Which crystal should we pick? The candidates are 9 crystals of space group Cmmm. The goal is a density of 5.244 g/cm³, within 0.100 g/cm³. We compute the density of each candidate separately, with LDA in the unnamed code. The mean atomic mass needs no new calculation. Here are the known values for all candidates.

```json
[
  {"candidate": "NbSbO4", "mean atomic mass (u)": 46.44},
  {"candidate": "TaVO4", "mean atomic mass (u)": 49.31},
  {"candidate": "Co3RuSi8", "mean atomic mass (u)": 41.88},
  {"candidate": "ZrTiSi2", "mean atomic mass (u)": 48.82},
  {"candidate": "HfWO4", "mean atomic mass (u)": 71.05},
  {"candidate": "HfTi3N4", "mean atomic mass (u)": 47.26},
  {"candidate": "Al2CoCu", "mean atomic mass (u)": 44.11},
  {"candidate": "ScTaO4", "mean atomic mass (u)": 48.32},
  {"candidate": "Co3NiSi8", "mean atomic mass (u)": 38.35}
]
```

Among crystals of space group Cmmm, a higher mean atomic mass mostly goes with a higher density. This guides our choice.

We begin with NbSbO4. Its calculated density is 5.943 g/cm³. Too high, so the next pick has a lower mean atomic mass. That is Co3RuSi8, at 41.88 u, and it comes out at 5.435 g/cm³. Fit a straight line to the last two points. The target falls at a mean atomic mass of roughly 40.17 u. We pick Co3NiSi8 (38.35 u), the nearest one left. We get 5.181 g/cm³. So this is the crystal that matches the target of 5.244 g/cm³. The search ends.